Exercise: setting the strain normal to the plane of PdPt3SiGe3 (Pm) by changing the biaxial strain in the (010) plane

Using SevenNet-l3i5 in SevenNet, we search for the biaxial strain in the (010) plane at which the strain normal to the plane of PdPt3SiGe3 (Pm) equals -2.684 % within 0.300 %. You can only run the calculation at the following settings: -1.6, -0.8, +0.8 and +1.6 %.

Our first run is at +0.8 %. The result is -1.264 %.

The current value is too high. We know that a crystal that is stretched in a plane usually gets thinner across it. That points to +1.6 % as the next setting, and it gives -2.541 %. This lies within the tolerance of the target, so no further runs are needed.